Goal: the biaxial strain in the (001) plane that brings the volume per atom of Al7Co (P2/m) to 15.042 Å³, within 0.030 Å³. Each run is a calculation with PBEsol in VASP. The calculations can be set up at -1.5, 0, +1.5 and +3 %, and at no other settings.

The first run, at 0 %, gives 14.823 Å³. So far the result is too low. It is known that stretching a crystal usually gives it more volume. That points to +1.5 % as the next setting, and it gives 15.050 Å³. With this result inside the tolerance, the search is complete after two runs. Interpolated between the runs, 15.042 Å³ exactly corresponds to roughly +1.45 %.